The question is which share of Te replaced by S gives PbTe (rock salt) a volume per atom of 29.5 Å³, within 0.4 Å³. Runs at several settings with PBEsol in Quantum ESPRESSO 7.5 answer it. For reference, the available settings are 0, 25, 50, 75 and 100 %, and no others.

The first run, at 0 %, gives 33.3 Å³.

A value above the target at the outermost setting leaves settings on one side only. The next, 50 %, yields 29.7 Å³. This falls within the tolerance, so the search is complete.